Which of 11 crystals that contain zirconium has a density of 5.341 g/cm³, within 0.100 g/cm³? We calculate the density one candidate at a time with PBE in SIESTA 5.4.2. The mean atomic mass of each candidate is already known and listed below.

```
candidate            mean atomic mass (u)
BaZrHfSnO6 (Fmm2)                      62
Sr2ZrHfO6 (I4/m)                       54
Zr3Si2 (P4/mbm)                        66
Zr2HfVN4 (P4mm)                        58
ZrO2 (rutile)                          41
Sr3ZrTi2O9 (P4/mmm)                    40
ZrRuPb2O6 (P4/mmm)                     70
NaLaZr2O6 (I-42m)                      44
BaCaZr2O6 (I-42m)                      46
ZrWO5 (I4mm)                           51
Zr3SiO4 (Imm2)                         46
```

Among crystals that contain zirconium, previous calculations indicate that those with a higher mean atomic mass tend to have a higher density. The search uses this trend.

1. The search begins with Zr3SiO4. Its calculated density is 5.824 g/cm³.
2. Too high: the next candidate needs a lower mean atomic mass. ZrO2, at 41 u, yields 5.206 g/cm³.
3. The value is too low. Next comes NaLaZr2O6, with a higher mean atomic mass of 44 u, giving 5.274 g/cm³.

No further candidates need to be examined, since this crystal meets the tolerance.